The lattice parameter a of HfSiC2 (P3m1) is to be brought to 3.304 Å, within 0.002 Å, by a suitable choice of pressure. The calculations use PET-OMAD-S in UPET. For this question the available settings are 0, 2, 4 and 6 GPa. No other values can be computed.

The first run, at 0 GPa, gives 3.339 Å.
Here the value is too high, and pressure usually shortens the lattice parameters. This points to 2 GPa as the next setting, which yields 3.327 Å.
Drawing a straight line through the two latest points puts the target at roughly 5.8 GPa. At 6 GPa, the nearest available setting, the result is 3.305 Å.
This is close enough to the target to fall within the tolerance, and the search finishes with three runs.